Finding the biaxial strain in the (0001) plane that gives La3ScO6 (R3) a chosen density

The goal is the biaxial strain in the (0001) plane at which La3ScO6 (R3) has a density of 5.451 g/cm³, to within 0.008 g/cm³. Each run uses PBEsol in VASP. The available settings are -0.8, 0, +0.8 and +1.6 %. No others can be computed.

We start at 0 % and get 5.397 g/cm³. The result is too low, and stretching a crystal usually lowers its density. So -0.8 % is the next setting. It yields 5.448 g/cm³. The target is 5.451 g/cm³, and this result lies within the tolerance. We stop here.